Tuning the Drude plasma energy of Li (bcc) by pressure

At which pressure does the Drude plasma energy of Li (bcc) equal 7.03 eV, within 0.01 eV? PBE calculations in SIESTA 5.4.2 are used to answer this. Runs are available at 0, 0.5, 1 and 2 GPa and at no intermediate or further settings.

Starting at 0 GPa, the calculated value is 6.77 eV. The first run used a setting at one end of the available range, and the result was too low. Only settings on one side are therefore left, and 0.5 GPa was run next. It gave 6.85 eV. A linear estimate based on the last two runs gives 1.63 GPa. This is rounded to the nearest available setting, 2 GPa, which gives 7.03 eV. Since this is close enough to 7.03 eV, the search is complete.